The pressure at which Al (fcc) has the wanted electron mean free path at 300 K

Goal: find the pressure at which Al (fcc) has an electron mean free path at 300 K of 29 nm (±1 nm). All runs used PBEsol in the unnamed plane-wave code. Runs are only available at 0, 3, 6, 9 and 12 GPa.

First run at 0 GPa, result 23 nm. 6 GPa comes next, because the first run sat at the limit of the settings and fell short, leaving only one side. It gives 29 nm. That is within the tolerance, so the search stops here.